## Search over biaxial strain in the (100) plane for a target minimum direct gap of Li2AgAuPd2O4 (Pmm2)

It is to be determined at which biaxial strain in the (100) plane the minimum direct gap of Li2AgAuPd2O4 (Pmm2) is 0.681 eV, with a tolerance of 0.010 eV. PBE calculations in VASP are used for this. The choice of setting is confined to -1, 0, +1 and +2 %, as runs cannot be performed anywhere else.

A first run was made at 0 %, giving 0.609 eV. The result is too low. Since one run does not show which way to go, a second run was made at -1 %, giving 0.686 eV. This agrees with the target of 0.681 eV within the tolerance. The search is therefore completed, after two runs. From interpolation between the runs, exactly 0.681 eV is estimated to occur at about -0.94 %.